Among 12 crystals of three elements, we look for one with a mean nearest-neighbour distance of 2.78 Å, to within 0.03 Å. Candidates are calculated one after another with PBE in ABINIT. The table below lists the mean atomic mass of every candidate, known beforehand.

| candidate | structure | mean atomic mass (u) |
|---|---|---|
| Ba2HfS4 | I4/mmm | 83.1 |
| TaMo3N4 | P-3m1 | 65.6 |
| Na3IO | Pm-3m | 42.4 |
| CdCO3 | R-3c | 34.5 |
| Si6SnC | P-42m | 37.4 |
| Zr2GeO6 | C222 | 39.0 |
| ZnPtGe2 | P-3m1 | 101.4 |
| Hf3GeO8 | P-43m | 61.3 |
| YAlO3 | I4/mcm | 32.8 |
| In2CdSe4 | P-42m | 94.0 |
| ScInN2 | P3m1 | 46.9 |
| AlIn2Sb3 | P3m1 | 103.7 |

Guide for the search: in earlier results for crystals of three elements, a higher mean atomic mass mostly came with a larger mean nearest-neighbour distance.

For the first candidate, Hf3GeO8, the result is 1.97 Å. Too low, so we move to a higher mean atomic mass. For AlIn2Sb3, with 103.7 u, the result is 2.78 Å. This crystal is the one sought, and the search ends.